Which of 16 crystals that contain barium has a mean nearest-neighbour distance of 2.10 Å, within 0.03 Å? We calculate the mean nearest-neighbour distance candidate by candidate with PBE in CP2K 2026.2.

Each candidate comes with a known mean atomic mass, as listed here:

```
candidate	structure	mean atomic mass (u)
Ba2SnPbO6	P4/mmm	69.7
BaSr2MgSn2O8	P-3m1	50.2
Ba3SiO	Pm-3m	91.2
Ba3BiAs	P6_3/mmc	139.2
BaHgPbSe3	P-6	130.3
BaSrTi2O6	Amm2	41.7
Ba4Hf2TiSnO12	I4/mmm	63.2
Ba2WTeO8	I-4	59.5
Ba2ZrNbO6	P4/mmm	55.5
BaSrHf2O6	Cmmm	67.8
Ba2ZrHf2TiPb2O12	Fmmm	68.9
BaTaNO2	P4/mmm	72.9
KBa4Sb3O	I4/mcm	107.7
Ba2SrHf3O9	Cmmm	69.4
Ba2BiSbO6	Fm-3m	70.1
BaSrZr2O6	Pmm2	50.3
```

Earlier results indicate that, among crystals that contain barium, the mean nearest-neighbour distance is mostly larger when the mean atomic mass is higher. We let this guide the search.

1. The first candidate is Ba2BiSbO6, and its mean nearest-neighbour distance comes out as 2.29 Å.
2. This is too high, so we take a crystal with a lower mean atomic mass next: Ba2ZrNbO6, whose mean atomic mass is 55.5 u. It gives 2.25 Å.
3. Too high. Next comes BaSr2MgSn2O8, with a lower mean atomic mass of 50.2 u. We obtain 2.10 Å.

With its value inside the tolerance around the target of 2.10 Å, this crystal completes the search after three runs.